**Finding the pressure that gives LaScAl2O6 (P4/mmm) its target effective electron mass**

At which pressure does the effective electron mass of LaScAl2O6 (P4/mmm) hit 0.730 mₑ, within 0.004 mₑ? We find out by running PBE calculations in GPAW. We can run the calculations at 0, 5, 10 and 20 GPa and at no other settings.

Our first run is at 0 GPa. It comes out at 0.819 mₑ. Too high at the very first setting, which was already at the edge of the range. So the search can only continue on one side, and 5 GPa is the next stop. It returns 0.792 mₑ. From the last two runs, a linear estimate lands at about 16.5 GPa. The closest setting we can use is 20 GPa. Result: 0.730 mₑ. That result is within the tolerance, which wraps up the search after three runs.

To keep things easy to follow, all runs so far are collected below in the order they were done.

| pressure (GPa) | electron mass (mₑ) |
|---|---|
| 0 | 0.819 |
| 5 | 0.792 |
| 20 | 0.730 |